At which biaxial strain in the (001) plane the volume per atom of SiO2 (C2) reaches 17.657 Å³, within 0.040 Å³, is determined below by a series of PET-OMat-S calculations in UPET 0.3.1. The available runs are restricted to the settings -2, -1, 0, +1 and +2 %.

The first run, at −2 %, gives 17.089 Å³. As the current value is too low and stretching a crystal usually gives it more volume, the search moves to 0 %. The result there is 17.505 Å³. A straight line through the last two runs reaches the target at about +0.7 %. The nearest available setting is +1 %, which gives 17.659 Å³. The result agrees with the target of 17.657 Å³ within the tolerance, so no further run is needed.

The following table summarises every run in the order in which it was carried out.

| strain (%) | volume per atom (Å³) |
|---|---|
| −2 | 17.089 |
| 0 | 17.505 |
| 1 | 17.659 |